## Finding the biaxial strain in the (10-10) plane at which ScInN2 (R-3m) has the minimum direct gap we want

Here is the question. At which biaxial strain in the (10-10) plane does the minimum direct gap of ScInN2 (R-3m) reach 1.92 eV, within 0.02 eV? We answer it with WC calculations in Elk. The structures were relaxed beforehand. That was done with PBE. Nothing between the listed points is computed. The available settings are -2, -1, 0, +1 and +2 %.

The search begins at 0 %, which gives 2.26 eV. The result is too high. We need a second point to see the trend. At -1 % we get 2.34 eV. That made things worse. So we try +2 % instead, going the other way. It gives 1.92 eV. This is close enough to 1.92 eV. We are done, after three runs.